Calculations with CHGNet 0.3.0 in the chgnet package were used to determine the biaxial strain in the (001) plane for which Cu3Au (Cu3Au type) reaches a density of 11.858 g/cm³, within 0.007 g/cm³. The available runs are restricted to 0, +1.2, +2.4 and +3.6 %, and intermediate settings were not computed.

The first run, at 0 %, gives 11.989 g/cm³. The value so far is too high, and since stretching a crystal usually lowers its density, the next run moved to +1.2 %, which gave 11.937 g/cm³.

The last step helped but did not go far enough, so +2.4 %, further along, came next and gave 11.889 g/cm³. A linear estimate from the last two runs points to about +3.2 %. We used +3.6 %, as near to this as possible, and found 11.857 g/cm³. The result falls within the tolerance, so no further runs are needed. In total the search took four runs.